The volume per atom of ScInN2 (Cm) is to reach 11.847 Å³ within 0.010 Å³. The strain along [100] under uniaxial stress needed is found by calculations with PET-OMAD-S in UPET. Calculations can be run at -3.6, -2.4, -1.2 and 0 % and at no other settings.

Run 1 at −2.4 %: 11.766 Å³. It is known that stretching a crystal usually gives it more volume. With the value too low, this favours 0 %, which gives 11.880 Å³. A straight line through the last two results points to about −0.7 %. The nearest setting, −1.2 %, gives 11.821 Å³. Between −1.2 % and 0 % the result passes 11.847 Å³, but neither setting is close enough. Best available: −1.2 %, 11.821 Å³. Estimated crossing by linear interpolation: about −0.7 %.